This search covers 16 crystals that contain hafnium. It seeks an elastic constant C12 of 125.21 GPa (tolerance 5.00 GPa) and calculates it with PET-OMat-S in UPET 0.3.1 for one candidate at a time.

The formation energy of each candidate, known from earlier calculations:

```
candidate   structure  formation energy (eV/atom)
HfNbRu4Si4     P4/mmm                     -0.5470
CaHfNi10       P6/mmm                     -0.1887
ZrHf2WN4        P-3m1                     -1.0937
HfCoNiSi2       I-4m2                     -0.7353
HfZn2Al        P4/mmm                     -0.3181
Hf2CrWN2         P4mm                     -1.1437
HfTiSi          P-62m                     -0.7239
HfVSi2           R-3m                     -0.3397
HfAl3Co4        Im-3m                     -0.5335
ZrHf2MoN4        P4mm                     -1.4225
HfTiSi         P4/nmm                     -0.7191
YHf3Mn3Ge6       P6mm                     -0.2965
HfMn6Ga6       P6/mmm                     -0.2153
HfNbRuN3         P3m1                     -0.7540
Hf3Nb3SnSb         R3                     -0.2182
Hf4CN3         I4/mmm                     -1.6480
```

The choice is guided by earlier results for crystals that contain hafnium: where the formation energy is higher, the elastic constant C12 is mostly lower.

The search starts with HfTiSi (P-62m), which gives 85.12 GPa. The result falls short, so the search moves to a lower formation energy: ZrHf2WN4 (-1.0937 eV/atom) yields 131.33 GPa. That is too high, so a crystal with a higher formation energy is next: HfNbRuN3, at -0.7540 eV/atom. It gives 195.81 GPa. This runs against the rule of thumb: HfNbRuN3 lands further from the target. Formation energy is not the only factor. Since the value is too high, a crystal with a higher formation energy is chosen next. This is HfCoNiSi2, with -0.7353 eV/atom, and it gives 124.20 GPa. That matches the target of 125.21 GPa, so this is the crystal sought. The search ends after four runs.